Search over 11 crystals that contain titanium for a transverse speed of sound of 2.420 km/s, within 0.060 km/s. One MACE-MPA-0 calculation per candidate, run in MACE.

From earlier calculations, the volume per atom of each candidate is known:

| candidate | structure | volume per atom (Å³) |
|---|---|---|
| SrTi2SnO6 | P4/mmm | 12.271 |
| LaTiAl2O6 | P-3m1 | 11.667 |
| TiSn3O8 | C222 | 13.522 |
| TiCo2PtSi4 | Pm | 13.480 |
| TiTaNbRu3 | P4mm | 15.598 |
| Ti3CoSi4 | Pm | 13.882 |
| Ba2TiSnO6 | P4/mmm | 13.831 |
| ZrHfTiN3 | C2/c | 11.268 |
| Zr3Hf4TiO4 | Cm | 15.366 |
| Ti2RuC | P6_3/mmc | 12.673 |
| TiO2 | C2/m | 12.305 |

The choice of candidates follows a trend seen earlier for crystals that contain titanium. Those with a larger volume per atom mostly have a lower transverse speed of sound.

First candidate: SrTi2SnO6, transverse speed of sound 4.130 km/s.

The result is too high. Moving to a larger volume per atom, TiTaNbRu3 at 15.598 Å³ gives 2.405 km/s.

This crystal meets the target within the tolerance. The search stops here.